Setting the pressure to reach a wanted mean nearest-neighbour distance for BAs (zinc blende)

Let us find the pressure at which BAs (zinc blende) reaches a mean nearest-neighbour distance of 2.070 Å, to within 0.002 Å. We try settings one at a time, calculating each with ABINIT 10.8.3 at the PBE level. Only the settings 0, 2.5, 5 and 10 GPa are open to us, so we work with these.

As a starting point we take 0 GPa, which gives 2.082 Å.

The current value is too high, and pressure usually brings the atoms closer together. Both together point to 2.5 GPa as the next setting. Running it gives 2.070 Å.

The result falls within the tolerance, so the search is finished after two runs.